The target is a mean nearest-neighbour distance of 1.969 Å for Li2O (antifluorite), with a tolerance of 0.004 Å, and the setting to be varied is the shear strain between [001] and [110]. The calculations are done with optB88-vdW in CP2K. It should be kept in mind that the runs are restricted to the settings 0, +2.25, +4.5 and +6.75 %.

Starting at +4.5 %, the calculation returns 1.962 Å. Because the result is too low and a single run cannot reveal the direction to take, a further calculation follows at +2.25 %. It gives 1.982 Å. Since the target of 1.969 Å falls between the results for +2.25 % and +4.5 %, and these are neighbouring settings, no setting in between is available to try. Neither result is within the tolerance, so the search stops here. The better of the two is +4.5 %, with 1.962 Å, and interpolating linearly gives about +3.7 % as the point where the target would be met.